Question: at which biaxial strain in the (001) plane does the volume per atom of Ga3In5O12 (P1) reach 11.702 Å³, within 0.020 Å³? The answer is obtained from PBE calculations in VASP. Calculations are available only at -1, 0, +1 and +2 %.

The first run, at 0 %, gives 11.585 Å³.

The result is too low. The next setting, +2 %, was taken on the side indicated by the fact that stretching a crystal usually gives it more volume. It gave 11.807 Å³.

By a linear estimate from the two latest runs, the target lies at about +1.1 %. The run is made at +1 %, the nearest possible setting, and gives 11.690 Å³.

The deviation from the target 11.702 Å³ is within the tolerance, so the search stops here.